### Finding the strain along [110] under uniaxial stress that gives AlFe3 (Fm-3m) a chosen volume per atom

At which strain along [110] under uniaxial stress does the volume per atom of AlFe3 (Fm-3m) reach 11.317 Å³, within 0.005 Å³? We answer this with calculations using PBEsol in VASP 6.6.1. The available settings are -0.75, 0, +0.75 and +1.5 %. Values between them cannot be run.

At 0 %, the first run gives 11.343 Å³. At this point the result is too high. It is known that stretching a crystal usually gives it more volume. Applying this, the next setting is -0.75 %, and the run gives 11.315 Å³. The result meets the target of 11.317 Å³ within the tolerance. The search stops here.